## Setting the strain normal to the plane of SrCu2As2 (P-3m1) by adjusting the biaxial strain in the (0001) plane

This page records a search for the biaxial strain in the (0001) plane at which the strain normal to the plane of SrCu2As2 (P-3m1) comes to −3.6 %, with a tolerance of 0.3 %. All runs use PBEsol in VASP. Only the settings -2.4, -1.2, +1.2 and +2.4 % are available for runs.

At −2.4 %, the first value obtained is 2.8 %.

The current value is too high. It is known that a crystal that is stretched in a plane usually gets thinner across it, so +1.2 % is the sensible next step. The run at +1.2 % gives −1.5 %.

From a straight line through the last two runs, the target should lie near +3.0 %. A run at +2.4 %, the nearest setting on offer, gives −3.4 %.

This meets the target of −3.6 % within the tolerance, so no further runs are needed.